Tuning the strain normal to the plane of MgCd2HgS4 (I-42m) by biaxial strain in the (001) plane

The question is at which biaxial strain in the (001) plane the strain normal to the plane of MgCd2HgS4 (I-42m) equals 0.72 %, to within 0.10 %. It is answered by r2SCAN calculations carried out in the unnamed plane-wave code. Runs are available only at the following settings: -1, -0.5, +0.5 and +1 %.

The first run is made at +1 % and gives −1.48 %.

The current result is too low. It is known that a crystal that is stretched in a plane usually gets thinner across it. Accordingly, −0.5 % is chosen next. Result: 0.72 %. This is within the tolerance, and the search ends.